## Search over biaxial strain in the (0001) plane for a target strain normal to the plane in Sb2Te2Se (R-3m)

Using vdW-DF-C09 in SIESTA 5.4.2, the biaxial strain in the (0001) plane is varied until the strain normal to the plane of Sb2Te2Se (R-3m) lies within 0.200 % of -2.232 %. Runs are possible at -1.6, -0.8, +0.8 and +1.6 % only, so the answer has to be one of these settings.

Starting at -0.8 %, the calculation gives 0.845 %.

With the value too high, the choice of the next setting follows from the fact that a crystal that is stretched in a plane usually gets thinner across it. It is +1.6 %, with a result of -2.292 %.

This is within the tolerance, and the search ends after two runs.

Between the runs, an interpolation places the setting for exactly -2.232 % near +1.554 %.